The target is a transverse speed of sound of 2.2 km/s, within 0.1 km/s, and the candidates are 12 crystals that contain arsenic. Calculations with PET-OMat-S in UPET are run for one of them at a time.

For each candidate the volume per atom is known from earlier calculations, and the values are as follows.

```
candidate          volume per atom (Å³)
Al3BAsP3 (Pmm2)                   18.98
VMoAs2 (P3m1)                     15.82
In4SbAsP2 (C2)                    29.60
TaNb2MoAs8 (Pm)                   18.17
MgSiAs2 (P3m1)                    24.70
In2B3Sb3As2 (Cm)                  21.25
ZrPd7As2 (I4/mmm)                 16.91
AlGa2SbAs2 (Cm)                   25.69
Ca3Ag3As2P (P-6)                  21.31
Al3InBi3As (Cm)                   32.21
NaScBi2As2 (Pmm2)                 26.15
TaNb5As6 (Amm2)                   17.80
```

For crystals that contain arsenic, earlier results suggest that where the volume per atom is larger, the transverse speed of sound is mostly lower. That points us toward the next candidate.

Our first choice is Al3BAsP3. The result is 4.2 km/s. The result exceeds the target. Next comes Al3InBi3As, with a larger volume per atom of 32.21 Å³, and it gives 1.9 km/s. Treating the last two results as lying on a straight line, we expect the target near a volume per atom of 30.48 Å³. We take In4SbAsP2, whose volume per atom of 29.60 Å³ is closest, and get 2.2 km/s. With this crystal the target of 2.2 km/s is met, and the search ends after three runs.